The aim of this part of the work was to locate the pressure for which the minimum direct gap of AlGaBN3 (P3m1) equals 3.56 eV within a tolerance of 0.01 eV. The calculations were carried out with PBE in CP2K 2026.2. All calculations were performed on structures that had previously been relaxed with PBEsol. Since runs are possible only at 0, 2.5, 5, 7.5 and 10 GPa, the answer is restricted to these values.

An initial calculation at 0 GPa yields 3.31 eV.

The opening run used an extreme setting and fell short of the target. This left settings on only one side to test, so 2.5 GPa was tried next and yielded 3.38 eV.

A straight line through the last two results reaches the target at about 8.9 GPa. The nearest available setting is 10 GPa, which gives 3.56 eV.

This value lies within the tolerance, so the search was complete after three runs.